Among 10 films that contain magnesium, a crystal with an ionisation energy of 5.9 eV within 0.1 eV is sought. The candidates are calculated one after another with revTPSS in VASP. Prior to these calculations, the structures were relaxed with r2SCAN.

Values of the band gap are available from earlier calculations for all candidates and are collected in the table below.

```
candidate	crystal structure	film	band gap (eV)
SrMgSe2(110)	P4/mmm	14.8 Å	1.3
Mg4Se3S(11-20)	P-6m2	11.1 Å	2.5
MgSiO3(0001)	R-3	9.1 Å	4.1
MgScGaO4(11-20)	R3m	6.6 Å	3.4
Mg3SnPb2Se6(010)	C2/m	18.5 Å	0.5
MgCd2Te2Se(11-20)	P3m1	8.9 Å	2.0
MgTe2(110)	Pa-3	9.9 Å	1.2
MgSe(11-20)	wurtzite	4.2 Å	3.5
MgHgTe2(11-20)	R3m	6.9 Å	1.4
MgTi2O5(001)	Cmcm	5.0 Å	2.9
```

For films that contain magnesium, it is known from earlier results that the ionisation energy is mostly higher where the band gap is larger. This relation served as a guide in the search. The search is begun with Mg4Se3S(11-20), giving 5.4 eV. This result is too low, so a crystal with a larger band gap is taken next: MgScGaO4(11-20), with a band gap of 3.4 eV. It gives 5.8 eV. The target of 5.9 eV is reached within the tolerance, and the search was completed after two runs with this crystal.